This search looks for the share of Mo replaced by Na that gives MoN (P6_3/mmc) a density of states near the Fermi level of 0.353 states/eV per atom, within 0.009 states/eV per atom. Each run is a calculation with r2SCAN in the unnamed code. The calculations could be run only at 0, 2.78, 6.25 and 25 %.

The first run, at 0 %, gives 0.386 states/eV per atom.

The first run sat at one end of the range of settings, and its result came out too high. That leaves settings on one side only. The next run, at 2.78 %, gives 0.379 states/eV per atom.

By a linear estimate, the target lies near 13.1 %. The next run uses the closest setting, 6.25 %. It returns 0.356 states/eV per atom.

This result is close enough to the target of 0.353 states/eV per atom. The search is over after three runs.

All of the calculations described so far appear below. They are listed in the order they were run.

```
share replaced (%)  DOS within 0.4 eV of the Fermi level (states/eV per atom)
0                                                                       0.386
2.78                                                                    0.379
6.25                                                                    0.356
```